## Progress on finding the biaxial strain in the (001) plane that gives Mg2ScTa (Pmm2) the wanted density

At what biaxial strain in the (001) plane does the density of Mg2ScTa (Pmm2) come to 5.543 g/cm³, within 0.010 g/cm³? To answer this, we ran calculations with PBEsol in VASP at a sequence of settings. The calculations could only be carried out at -2, -1, 0, +1 and +2 %, so the answer has to be read from these settings.

The first run, at 0 %, gave 5.665 g/cm³. Since stretching a crystal usually lowers its density, and the value found so far was too high, the search shifted to +2 %, where the result was 5.541 g/cm³. That is close enough to the target of 5.543 g/cm³, and no further runs were needed.